This search looks for the pressure at which the lattice parameter a of ZrPtGe (half-Heusler) comes to 6.158 Å, to within 0.004 Å. PBE calculations, run in SIESTA. Runs are possible only at 0, 2, 4 and 6 GPa.

The first calculation, at 6 GPa, returns 6.137 Å.

As pressure usually shortens the lattice parameters, a value that is too low calls for a step toward 4 GPa. That run gives 6.159 Å.

Close enough to the target of 6.158 Å. Search finished.

For exactly 6.158 Å, interpolation gives about 4.09 GPa.